**Finding a target minimum direct gap among crystals that contain phosphorus**

Among 13 crystals that contain phosphorus, we look for a minimum direct gap of 0.288 eV, to within 0.060 eV, running LDA in FLEUR MaX-R8.1 for one candidate after another. Before the calculations, each structure was relaxed with PBE.

For guidance, the known mean atomic mass of each candidate appears in the following table.

| candidate | mean atomic mass (u) |
|---|---|
| Mg2PI (P3m1) | 52 |
| BaPI (Cc) | 98 |
| Ga2AsP (P3m1) | 61 |
| GaP (wurtzite) | 50 |
| GaInP2 (P3m1) | 62 |
| AlP (wurtzite) | 29 |
| AlBP2 (P3m1) | 25 |
| Li2Zn2AsP (R3m) | 42 |
| Ga4P3N (P-4m2) | 48 |
| Ca6BiPCl6 (P4/mmm) | 50 |
| Al2SbP (P-4m2) | 52 |
| Mg2PCl (P3m1) | 29 |
| Mg2PBr (P3m1) | 40 |

Earlier results for crystals that contain phosphorus show that those with a higher mean atomic mass mostly have a smaller minimum direct gap. This guides the choice.

First up: Ga4P3N, with a minimum direct gap of 0.376 eV. That is too high, so a crystal with a higher mean atomic mass is next: GaP, whose mean atomic mass is 50 u. It gives 1.114 eV. This time the rule fails: GaP moves away from the target, so more than mean atomic mass is at play. The search proceeds. Since the result exceeds the target, GaInP2 follows, with a higher mean atomic mass of 62 u, and yields 0.303 eV. The search ends here, after three runs: this crystal meets the target, 0.288 eV.